We search 14 crystals of four elements for an effective electron mass of 2.083 mₑ, within 0.070 mₑ. One candidate is calculated at a time, with PBE+U in VASP. Earlier calculations give the band gap of every candidate. The values are listed below.

| candidate | structure | band gap (eV) |
|---|---|---|
| Hf2TiSiO8 | I-4m2 | 3.908 |
| Mg2TiSiO6 | R3 | 3.584 |
| LuBi2ClO4 | P4/mmm | 1.238 |
| SrCaZr2O6 | P4/mmm | 3.304 |
| BaTiAl2O6 | R32 | 1.504 |
| BaZrAl2O6 | R32 | 3.049 |
| Sr3Ti2SnO9 | P4/mmm | 2.315 |
| AlGaCu2O4 | P-3m1 | 1.707 |
| ZnPbSeS | P3m1 | 0.933 |
| ZrTiGe2O6 | Fm-3m | 1.594 |
| MgPb2SeS2 | P3m1 | 0.567 |
| Zr2TiSiO8 | I-4m2 | 3.723 |
| TiSnPb2O6 | Fm-3m | 2.518 |
| BaTiSO2 | P4/mmm | 0.903 |

Among crystals of four elements, a larger band gap mostly goes with a larger effective electron mass. Earlier results show this, and the search uses it.

The first candidate is BaTiAl2O6. Its effective electron mass comes out as 1.026 mₑ.

This falls short. The next candidate, SrCaZr2O6, has a larger band gap of 3.304 eV. Its result is 0.517 mₑ.

Against the rule of thumb, SrCaZr2O6 moved away from the target. Other factors than band gap matter too. We go on. With the result too low, we chose Hf2TiSiO8, whose band gap of 3.908 eV was larger. Its calculation gave 2.101 mₑ.

This crystal is the match. The search took three runs.